Among 12 crystals that contain nitrogen, one with an effective hole mass of 2.07 mₑ (tolerance 0.05 mₑ) is wanted. Candidates are calculated singly with PBEsol in VASP. The table lists the minimum direct gap of each candidate, taken from earlier calculations.

```
candidate,structure,minimum direct gap (eV)
Al2GaBN4,I-4,3.0
Al5Ga5C6N2,P3m1,1.0
Sc4Al3N7,Cm,1.2
ScAl4BN6,P3m1,2.3
Sc3GaN4,C2/m,1.2
InAlN2,Pmc2_1,1.3
Al4InN5,Immm,3.2
Ga3In2B3N8,Pm,0.4
ZnBe2N2,P-3m1,3.6
Sc2AlGaN4,P4/mmm,0.7
YAl4N5,I4/m,2.6
PNO,I2_12_12_1,5.6
```

For crystals that contain nitrogen, earlier results link a larger minimum direct gap to a larger effective hole mass in most cases. This trend guides which candidate is tried next.

The search begins with Sc3GaN4, whose effective hole mass is 0.45 mₑ.

The value falls short. PNO, with a larger minimum direct gap of 5.6 eV, is tried next and gives 2.10 mₑ.

With this result, the sought crystal is found and the search is complete.